This section determines the thickness of a film with (110) faces that gives Fe (bcc) a net spin moment per atom of 2.23 μB, within 0.01 μB, from PBE calculations in VASP. The geometries stem from an earlier relaxation at the PBEsol level. The available settings are limited to 5.9, 9.9, 13.8 and 17.7 Å.

The search begins at 9.9 Å, which gives 2.30 μB. Since one run alone does not reveal the direction and the value is too high, we try 17.7 Å next and obtain 2.23 μB. This lies within the tolerance of the target, and the search ends here.